**Finding the strain along [100] under uniaxial stress at which ZnHgI4 (P-4m2) reaches a chosen volume per atom**

In this exercise we ask at which strain along [100] under uniaxial stress the volume per atom of ZnHgI4 (P-4m2) reaches 37.49 Å³, within 0.02 Å³. We answer the question with PBE+D3(BJ) calculations in the unnamed plane-wave code. Keep in mind that runs are available only at -2.4, -1.6, -0.8 and 0 %, so the answer has to be one of these values.

Our first run is at 0 %, and it comes out at 37.75 Å³. Our current result is too high, and we know that stretching a crystal usually gives it more volume. This tells us which side of the range to search, and the next run, with −1.6 %, gives 37.48 Å³. This meets the target of 37.49 Å³ within the tolerance, and the search is complete.